# Which share of Cd replaced by Mg gives Cd4HgSe4S (R3m) the lattice parameter b I want

Goal: a lattice parameter b of 4.248 Å for Cd4HgSe4S (R3m), within 0.004 Å, by adjusting the share of Cd replaced by Mg. Calculations: PBEsol, VASP. I have 0, 37.5, 50, 75 and 100 % to choose from when setting up runs, and nothing in between.

At 0 % the result is 4.284 Å. The next run uses 50 % and gives 4.249 Å. I chose it because the first run, made at the extreme setting, gave a result that was too high, so only settings on one side were left. This lies within the tolerance, which ends the search after two runs.